A target Debye temperature among crystals that contain gallium

Using VASP with PBEsol, Debye temperature is calculated candidate by candidate to find which of 11 crystals that contain gallium reaches 300 K within 10 K.

For every candidate, mean atomic mass is known in advance:

```
candidate     structure  mean atomic mass (u)
SrGa2            P6/mmm                  75.7
AlGaS3               Cc                  38.6
ScAlGa2N4         P-42m                  33.4
GaIn2P3            Imm2                  65.4
GaInO3         P6_3/mmc                  46.5
ScGaCu2O4         P-6m2                  38.2
GaInBAs3           Imm2                  70.0
Zn2GaCuS4         I-42m                  49.0
MnCr3AlGa          P4mm                  51.3
Zn4Ga2O7       P6_3/mmc                  39.5
AlGaIn2Sb3As       Amm2                  95.8
```

For crystals that contain gallium, earlier results show that a higher mean atomic mass mostly goes with a lower Debye temperature. This trend guides the choice of the next candidate.

The calculation for GaInBAs3 comes first and returns 323 K.

Since the value is too high, SrGa2 is tried next, having a higher mean atomic mass of 75.7 u. It yields 294 K.

Since this agrees with the target of 300 K, the search ends with this crystal.